Which of 15 crystals of three elements has a density of 6.192 g/cm³, within 0.100 g/cm³? Candidates are calculated one at a time with PBE in GPAW 26.7.0.

The following table gives the known mean atomic mass of every candidate.

```
candidate     structure  mean atomic mass (u)
K4CdAs2            R-3m                    60
AlB2P3              R32                    24
ZnCd3Te4             Cm                   114
ZrTeO      half-Heusler                    78
NaCuSe           P4/nmm                    55
Hg2TeSe            Fmmm                   152
Be3NF3            Pm-3m                    14
Si5Ge2C3             Cm                    32
V2Zn2O7            C2/m                    31
ZrAl2Cu          P4/nmm                    52
BePbS2             R-3m                    70
TiAlNi2         Heusler                    48
Ba4AlSn3           Pmm2                   117
CaMgF4           P4/mmm                    23
Al3Ga4As7            Cm                    63
```

Earlier results for crystals of three elements show that those with a higher mean atomic mass mostly have a higher density. This was used to guide the choice.

The first candidate is V2Zn2O7, with a density of 3.987 g/cm³. The value is below the target, and BePbS2, with a higher mean atomic mass of 70 u, is tried next. It gives 6.187 g/cm³. With this result the search is complete: this crystal is the one required.